Here we search for the biaxial strain in the (110) plane that gives FePd3 (Cu3Au type) a mean nearest-neighbour distance of 2.673 Å, with a tolerance of 0.002 Å, by running PBEsol calculations in VASP 6.6.1. Runs are available at 0, +0.8, +1.6 and +2.4 % and at no other settings.

The first run, at 0 %, gives 2.705 Å. The value from the first run, made at the end of the range, is too high. The remaining settings all lie on one side, so +1.6 % comes next. It yields 2.672 Å. This lies within the tolerance, so we are done.